## Worked example: the strain along [010] under uniaxial stress at which Y2HfGeO7 (Cm) reaches a given volume per atom

Here the strain along [010] under uniaxial stress is varied until the volume per atom of Y2HfGeO7 (Cm) lies within 0.007 Å³ of 15.006 Å³. Every run uses PBEsol and the program VASP 6.6.1. It should be borne in mind that the computations are limited to -0.8, 0, +0.8 and +1.6 %.

Starting at 0 %, the result is 14.918 Å³.

Our value is too low at this stage. Since stretching a crystal usually gives it more volume, the next setting to try is +1.6 %, and it gives 15.003 Å³.

That result is close enough to the target of 15.006 Å³, and the search ends after two runs.